Which of the crystals that contain germanium has the effective hole mass we are after?

We are looking for a crystal with an effective hole mass of 0.245 mₑ, within 0.030 mₑ, among 14 crystals that contain germanium. The effective hole mass of each candidate is calculated with LDA in FLEUR, one by one. For the geometry, an earlier relaxation with rev-vdW-DF2 was used. From previous calculations, the candidates have these values of band gap:

| candidate | band gap (eV) |
|---|---|
| Ge3SnSe4 (Pm) | 0.53 |
| ScGe2SbTe5 (P3m1) | 0.42 |
| GeSnS2 (Pmn2_1) | 0.75 |
| Ge3SnTeSeS2 (Pm) | 0.32 |
| GeBi3SbTe7 (P3m1) | 0.31 |
| MgGe2SnO4 (I4mm) | 0.88 |
| GeBiSbTe4 (R3m) | 0.33 |
| Ge3SnSe2S2 (Pm) | 0.72 |
| GeSnSeS (Pmc2_1) | 0.43 |
| GeBi2Sb2I2 (R-3m) | 0.34 |
| GeSnSe2 (P2_1/m) | 0.50 |
| Ge2SeS (Pmn2_1) | 0.73 |
| GeSnS2 (P2_1/m) | 0.73 |
| Sc2Ge2Se5 (P-3m1) | 0.71 |

For crystals that contain germanium, earlier results show that band gap and effective hole mass tend to rise together: a larger band gap mostly means a larger effective hole mass. We use this to pick the next candidate.

The search begins with GeSnS2 (Pmn2_1), giving 0.308 mₑ. That is too high, so the next pick has a smaller band gap: Sc2Ge2Se5, at 0.71 eV. It gives 0.774 mₑ. The result for Sc2Ge2Se5 moved away from the target, against the rule of thumb, so the band gap is not all that counts. The search goes on. Since the value exceeds the target, the next candidate should have a smaller band gap. This is GeBi3SbTe7, at 0.31 eV, which yields 0.081 mₑ. The linear estimate from the last two results is a band gap of about 0.40 eV. That makes ScGe2SbTe5, with 0.42 eV, the nearest remaining match, and it gives 0.135 mₑ. That falls short of the target, which points to a larger band gap. The choice is GeSnSe2, with a band gap of 0.50 eV, and it comes out at 0.240 mₑ. With this result, the search is over: this is the crystal we wanted, found after five runs.